## Which of the crystals that contain fluorine has the wanted volume per atom

Using PBE in VASP, we calculate the volume per atom of 8 crystals that contain fluorine one at a time until one reaches 12.9 Å³, within 0.5 Å³. For each candidate, the mean atomic mass is known in advance, as the following table shows.

| candidate | mean atomic mass (u) |
|---|---|
| BF (P4_2/mmc) | 14.90 |
| SnF3 (Pm-3n) | 43.93 |
| LaW3F (Pm-3m) | 141.89 |
| MgF (zinc blende) | 21.65 |
| Zr4F (Im-3m) | 76.78 |
| Ga2F (R-3m) | 52.81 |
| Y2HfF (P4/mmm) | 93.83 |
| Ta2SiOF2 (Cmmm) | 74.00 |

For crystals that contain fluorine, earlier results indicate that the mean atomic mass and the volume per atom mostly rise together, with a higher mean atomic mass going with a larger volume per atom. We let this guide the search.

The first candidate is Zr4F, whose volume per atom comes out at 21.2 Å³. The value is too high. A lower mean atomic mass should help, so we take MgF, whose mean atomic mass is 21.65 u, and obtain 16.0 Å³. The result is too high, so we pick BF, which has a lower mean atomic mass of 14.90 u. Its calculation gives 8.0 Å³. After three runs, the search stops without finding the crystal it was meant to find. The rule behind the search and the values obtained so far place the wanted mean atomic mass between 14.90 u and 21.65 u, but no remaining candidate has a mean atomic mass in that range. Of the crystals computed, MgF came closest, with 16.0 Å³.